The entropy at 298 K of crystals that contain titanium and the search for a target value

Among 9 crystals that contain titanium, which one has an entropy at 298 K of 30.72 J/(K·mol of atoms) to within 0.70 J/(K·mol of atoms)? We calculate the entropy at 298 K with PET-OMAD-S in UPET 0.3.1, taking one candidate at a time. The following table gives the mean nearest-neighbour distance for each candidate. All values come from earlier calculations.

```
candidate              mean nearest-neighbour distance (Å)
Mg2TiSnO6 (R3)                                       1.973
ZrTi3O8 (C222)                                       1.935
Sc7Ti (P-6m2)                                        3.084
TiTaRh6 (Fm-3m)                                      2.702
TiRhSb (half-Heusler)                                2.627
Ti3TaC4 (Pm-3m)                                      2.166
MgTiO3 (R-3)                                         1.898
ScTi (Pmma)                                          2.886
TiSi3C4 (P3m1)                                       1.904
```

To guide the choice, we rely on earlier results for crystals that contain titanium: in these, a larger mean nearest-neighbour distance is mostly found together with a higher entropy at 298 K.

Starting with MgTiO3, we obtain an entropy at 298 K of 15.29 J/(K·mol of atoms). This is too low, so the next candidate should have a larger mean nearest-neighbour distance. We take TiTaRh6, with a mean nearest-neighbour distance of 2.702 Å, and obtain 31.12 J/(K·mol of atoms). Since the result falls within the tolerance, the search ends with this crystal.